# Finding the biaxial strain in the (010) plane that gives NiAu2Pd2Pt3 (Fmm2) a chosen density of states near the Fermi level

This section searches for the biaxial strain in the (010) plane that brings the density of states near the Fermi level of NiAu2Pd2Pt3 (Fmm2) to 1.351 states/eV per atom, to within 0.005 states/eV per atom, using PBE calculations in GPAW 26.7.0. For this question the available settings are 0, +0.75, +1.5 and +2.25 %. No other values can be computed.

A first run is made at 0 %. It gives 1.317 states/eV per atom.

A result below the target from the first run, made at an extreme setting, leaves only one side of the range to explore. The search therefore moves to +1.5 %, where the value is 1.389 states/eV per atom.

Following a straight line through the last two runs, the target lies near +0.71 %. The next run uses +0.75 %, the nearest setting, and gives 1.352 states/eV per atom.

The result lies within the tolerance, and the search stops here.